We want the mean nearest-neighbour distance of VAlFe2 (Heusler) to equal 2.442 Å, within 0.001 Å. The setting we vary is the biaxial strain in the (001) plane. Each run is an SCAN calculation in VASP. Only the following settings can be chosen for a run: -1, -0.5, 0, +0.5 and +1 %.

Let us start with −0.5 %. The result is 2.436 Å. The current value is too low. Here the physics helps, since stretching a crystal usually moves its atoms apart. The next setting is therefore +0.5 %. It gives 2.448 Å. From the last two runs, a linear estimate gives about 0.00 %. The nearest available setting is 0 %. It yields 2.442 Å. This result is within the tolerance. No more runs are needed.